Formation energy across crystals of space group Cm that contain selenium: searching for a target value

The question is which of 9 crystals of space group Cm that contain selenium has a formation energy of −0.46 eV/atom, within 0.02 eV/atom. The formation energy is calculated with SevenNet-0+D3(BJ) in SevenNet 0.13.0, one candidate at a time.

Earlier calculations give the following volumes per atom for the candidates:

```
candidate	volume per atom (Å³)
W4Te3Se5	22.1
Sb4Te3Se3	28.8
Sn3Se4S2	23.9
Bi2Te2Se	32.0
Zn5HgSe2S4	21.5
Sb2As2Te3Se3	26.7
In2Sb2Te3Se3	28.3
W2Mo2Se3S5	18.2
Ga3Tl3TeSe5	28.6
```

Earlier results for crystals of space group Cm that contain selenium show that those with a larger volume per atom mostly have a higher formation energy. That is a useful guide when choosing the next candidate. Starting with Bi2Te2Se, the result is −0.30 eV/atom. That is too high, so the next candidate should have a smaller volume per atom: Sb4Te3Se3, with 28.8 Å³. It gives −0.21 eV/atom. With Sb4Te3Se3 the value went the wrong way, which shows that the volume per atom is not the only factor. To bring the value down, the next candidate needs a smaller volume per atom. That is Sn3Se4S2, with 23.9 Å³, which gives −0.45 eV/atom. So this crystal is the one, found after three runs.